## Finding the strain along [0001] under uniaxial stress at which Au5Sn (R32) reaches a target c-axis Drude plasma energy

For Au5Sn (R32), we look for the strain along [0001] under uniaxial stress that brings the c-axis Drude plasma energy to 4.80 eV, allowing a deviation of 0.04 eV, and we do so by running PBEsol calculations in the unnamed code. The only settings at which we can run the calculation are 0, +0.8, +1.6 and +2.4 %.

Our first run is made at +0.8 % and returns 5.28 eV. This is too high, and a single run does not tell us which way to move, so we make a second run at +1.6 %. It gives 5.01 eV. A linear estimate from the last two runs places the target near +2.22 %. The nearest setting we can use is +2.4 %, and there the calculation gives 4.78 eV. This meets the target of 4.80 eV within the tolerance, which brings the search to an end.